At which biaxial strain in the (001) plane does the in-plane stress of NaZnSb (P4/nmm) reach -1.653 GPa, within 0.100 GPa? Calculations with PET-OMAD-S in UPET are used to find out. Runs can be performed at -2, -1, +1 and +2 % and at no other settings.

The first run, at +1 %, gives 0.683 GPa.

The value so far is too high. Since more stretching needs more tensile stress, the next setting is -2 %. It gives -1.683 GPa.

With the target at -1.653 GPa, the result falls within the tolerance. The search therefore stops.

For exactly -1.653 GPa, interpolation between the runs suggests a setting of about -1.96 %.